Looking through crystals that contain zirconium for a given formation energy

We're looking among 15 crystals that contain zirconium for one with a formation energy of −1.2445 eV/atom, give or take 0.0400 eV/atom. Each candidate is calculated with rVV10 in the unnamed plane-wave code, one after the other. From earlier calculations, we already know the mean nearest-neighbour distance of each candidate:

| candidate | structure | mean nearest-neighbour distance (Å) |
|---|---|---|
| Zr2HfTe2Se2S2 | C2 | 2.6780 |
| Zr4Ti4CdAg3 | I4mm | 2.8798 |
| ZrSnTe2S2 | P-6m2 | 2.8341 |
| ZrTaSn2Se8 | P2/m | 2.6945 |
| Zr2MoSnTe8 | P2/m | 2.8708 |
| ZrTiS6 | Pm | 2.3226 |
| ZrHfSe6 | P-1 | 2.5857 |
| ZrTe2 | CdI2 type | 2.9368 |
| ZrWTe2S2 | P3m1 | 2.6352 |
| Zr2MoSnS8 | P2/m | 2.5242 |
| ZrTeSe | P-3m1 | 2.8116 |
| ZrSeS | P2/m | 2.6338 |
| ZrSnTe4 | P-3m1 | 2.9764 |
| Zr2Hf3Se7S3 | P3m1 | 2.6676 |
| Zr2AlRh4Sb | R-3m | 2.6807 |

We can lean on what is known for crystals that contain zirconium. There, those with a larger mean nearest-neighbour distance have mostly shown a higher formation energy, and this guides the choice.

So we try ZrTe2 first, and the formation energy is −0.8434 eV/atom. Too high. We go to a smaller mean nearest-neighbour distance and take ZrSnTe2S2, whose mean nearest-neighbour distance is 2.8341 Å. That gives −0.4577 eV/atom. Against what the rule of thumb suggests, ZrSnTe2S2 takes us further from the target, which shows the mean nearest-neighbour distance isn't the whole story. We're over the target, so the next candidate should have a smaller mean nearest-neighbour distance. Zr2MoSnS8 has 2.5242 Å, and it comes out at −1.1074 eV/atom. Since that's too high, we look for a smaller mean nearest-neighbour distance. For ZrTiS6 the mean nearest-neighbour distance is 2.3226 Å, and the result is −1.2472 eV/atom. This is close enough to the target of −1.2445 eV/atom, so the search can stop with this crystal.